We look for the biaxial strain in the (001) plane at which HfTi3Si4 (P2_1/m) has a volume per atom of 15.9 Å³. A difference of 0.1 Å³ is allowed. The runs use PBE in GPAW. The available settings are -1.5, 0, +1.5 and +3 %. Runs at any other setting are not possible.

At 0 %, the first run gives 15.6 Å³. The last run gives a value that is too low. The next setting follows from the fact that stretching a crystal usually gives it more volume. It is +1.5 %, and it gives 15.9 Å³. The value matches 15.9 Å³ within the tolerance, and no further run is needed.